Matching a wanted maximum zone-centre phonon frequency without LO shift within crystals of four elements

Which of 16 crystals of four elements has a maximum zone-centre phonon frequency without LO shift of 393.73 cm⁻¹, within 20.00 cm⁻¹? The maximum zone-centre phonon frequency without LO shift is calculated for one candidate at a time with PET-OMat-S in UPET 0.3.1. The table below gives the known mean atomic mass of every candidate.

| candidate | structure | mean atomic mass (u) |
|---|---|---|
| KLi2CuS2 | P-6m2 | 30.11 |
| WMoSO9 | P2/m | 37.99 |
| Ni2Pd2Si3Sn | Pm | 66.65 |
| LuMgZn3In3 | P-4m2 | 92.48 |
| ZnCdHgS3 | P3m1 | 79.09 |
| HfVCN | R3m | 63.86 |
| Hg5TeSe2S2 | R3m | 135.26 |
| TiTaAl3Co3 | P-4m2 | 60.82 |
| Sc3Al3Ga2Ni | P-62m | 45.99 |
| Hf6VSiC4 | P-6m2 | 99.83 |
| Nb2VMoSi8 | P4/mmm | 46.45 |
| CsNaNbSe2 | P3m1 | 81.35 |
| Nb2VCN2 | Amm2 | 46.13 |
| Zr2HfNbO8 | I-42m | 48.49 |
| ZrTi2MnO6 | R3 | 33.79 |
| TiGa3In2Sb6 | Pmm2 | 101.44 |

For crystals of four elements, previous calculations show a trend: as the mean atomic mass rises, the maximum zone-centre phonon frequency without LO shift mostly falls. A higher mean atomic mass therefore suggests a lower maximum zone-centre phonon frequency without LO shift.

Starting with ZrTi2MnO6, we obtain a maximum zone-centre phonon frequency without LO shift of 518.07 cm⁻¹. This is too high, so a crystal with a higher mean atomic mass is next: Nb2VMoSi8, with 46.45 u. It gives 389.13 cm⁻¹. The search stops here, since this crystal meets the requirement. It took two runs.